Finding the biaxial strain in the (0001) plane for a target maximum zone-centre phonon frequency without LO shift in GaAs (wurtzite)

At which biaxial strain in the (0001) plane does the maximum zone-centre phonon frequency without LO shift of GaAs (wurtzite) come to 258.2 cm⁻¹? The answer is found by calculations with MACE-MPA-0 in MACE. A deviation of up to 1.0 cm⁻¹ is accepted. Only the settings -3, -1.5, 0, +1.5 and +3 % are available for runs.

Run one uses −3 %. It yields 261.3 cm⁻¹.

With 0 %, the second run gives 245.5 cm⁻¹. It is chosen because the first run, made at the end of the range, gave a value that is too high. Only one side of the range was left to search.

One result at −3 % and one at 0 % lie on either side of the target. A run at −1.5 % falls between these settings. Its result is 254.1 cm⁻¹.

The target of 258.2 cm⁻¹ lies between the results for −3 % and −1.5 %. These two settings are neighbours in the available range. Neither result is within the tolerance. The closest is −3 %, with 261.3 cm⁻¹. A straight line between the two results reaches the target at about −2.4 %.